Searching crystals that contain magnesium for a wanted formation energy

Question: which of 11 crystals that contain magnesium reaches a formation energy of -2.759 eV/atom, to within 0.050 eV/atom? Candidates are run one after another with PBEsol+D3 in SIESTA.

Earlier calculations have already provided the mean nearest-neighbour distance for all candidates. They are:

| candidate | mean nearest-neighbour distance (Å) |
|---|---|
| Mg2TeSe (Pmn2_1) | 2.6175 |
| MgB2Cl8 (P-3m1) | 1.9186 |
| Mg2Zn3CdO6 (P3m1) | 2.1313 |
| MgZnSe2 (R3m) | 2.4732 |
| BaLi2MgAs2O8 (P-3) | 1.8598 |
| Mg5Te4Se (I-4) | 2.6773 |
| MgCd3Se2S2 (P3m1) | 2.5123 |
| Mg5ZnS6 (Cmmm) | 2.5589 |
| MgB2I8 (P-3m1) | 2.3074 |
| LiMgAs (half-Heusler) | 2.6548 |
| BaLi2MgP2O8 (P-3) | 1.7415 |

Among crystals that contain magnesium, a larger mean nearest-neighbour distance has mostly gone with a higher formation energy in earlier results, and the search uses that as a guide.

We start with Mg2Zn3CdO6, which gives -1.946 eV/atom.

The result is above the target, so the next candidate should have a smaller mean nearest-neighbour distance. BaLi2MgAs2O8, with 1.8598 Å, comes out at -2.142 eV/atom.

Since that is too high, we pick BaLi2MgP2O8, whose mean nearest-neighbour distance is smaller at 1.7415 Å. Its result is -2.789 eV/atom.

That matches the target of -2.759 eV/atom, so the search ends here.